Here we search among 8 crystals that contain strontium for a mean nearest-neighbour distance of 2.173 Å. A result within 0.030 Å counts as a match. We calculate the candidates one after another with r2SCAN in the unnamed code. To guide the search, we can use the mean atomic mass, which is known for all candidates. Here it is:

```
candidate,structure,mean atomic mass (u)
SrCaZr2O6,P4/mmm,40.6
BaSrZrPdO6,F-43m,51.9
Sr2NbSbO6,Pmm2,48.6
K5Sr2Sb3,I4/mmm,73.6
BaSrCu2Ge6,Amm2,78.8
SrZn2Ge2,I4/mmm,72.7
SrGeO3,cubic perovskite,41.6
BaSrHfTiO6,F-43m,54.7
```

Let us use what is already known about crystals that contain strontium. For these crystals, earlier results show that a higher mean atomic mass mostly comes with a larger mean nearest-neighbour distance, and this helps us decide which candidate to try.

Our first choice is Sr2NbSbO6, and the calculation gives 2.040 Å. Too low, so next comes BaSrZrPdO6 with a higher mean atomic mass of 51.9 u, giving 2.176 Å. This matches the target of 2.173 Å, so this crystal is the one we were looking for. The search took two runs.